# Status of the search among crystals of space group P-6m2 that contain lead for a wanted shear modulus

Among 9 crystals of space group P-6m2 that contain lead, I am looking for one with a shear modulus of 37.3 GPa, within 2.0 GPa. I calculate the shear modulus one candidate at a time with PET-OMat-S in UPET 0.3.1. Before choosing, I collected the volume per atom of each candidate from earlier calculations, as shown in the following table.

```
candidate,volume per atom (Å³)
Pb3Te2Se,33.90
Mn2PbSb,21.62
MgPb3,29.90
Ti6GaPb,17.59
CdNi2Pb,18.10
Fe12SnPbBi2,15.09
Ge3Pb,28.50
Cr3Fe3Pb2,14.84
V3Mn3SnPb,14.78
```

Earlier results for crystals of space group P-6m2 that contain lead indicate that the shear modulus tends to be lower when the volume per atom is larger, so I chose candidates with this in mind. I started with Cr3Fe3Pb2. Its shear modulus comes out as 52.1 GPa. Above target, so the next candidate is Mn2PbSb, with a larger volume per atom of 21.62 Å³. It gives 29.9 GPa. From a linear estimate over the last two runs, the volume per atom should be about 19.36 Å³. The closest remaining candidate is CdNi2Pb at 18.10 Å³, which gives 40.4 GPa. The search ends here without a match. Going by my results and the rule that guided the search, the wanted crystal should have a volume per atom from 18.10 Å³ to 21.62 Å³. None of the untried candidates lies in that interval. The nearest I came was 40.4 GPa, for CdNi2Pb.